### Search among crystals of space group R3 for a given effective hole mass

I want to find which of the 9 crystals of space group R3 reaches an effective hole mass of 2.282 mₑ, within 0.050 mₑ. To answer this I calculate one candidate at a time with PBE+D3 in CP2K.

Earlier calculations give the minimum direct gap for each candidate, as follows.

| candidate | minimum direct gap (eV) |
|---|---|
| AlGa2InS6 | 1.0 |
| AlGaIn2O6 | 2.0 |
| ZnCdSn2O6 | 1.1 |
| MgZnSn2O6 | 1.8 |
| SnPbCl6 | 2.4 |
| SnPbBr6 | 1.4 |
| Ba3CaMg2B3O9F3 | 4.1 |
| AlGa3O6 | 3.2 |
| Ba3Mg2CdB3O9F3 | 3.6 |

My choice follows a trend from earlier results for crystals of space group R3: a larger minimum direct gap mostly means a larger effective hole mass.

For AlGa2InS6, the first candidate, I get 0.651 mₑ.

The value lies below the target, which points to a larger minimum direct gap. The next candidate is SnPbCl6, with 2.4 eV, and it yields 2.289 mₑ.

This crystal meets the criterion, so I stopped after two runs.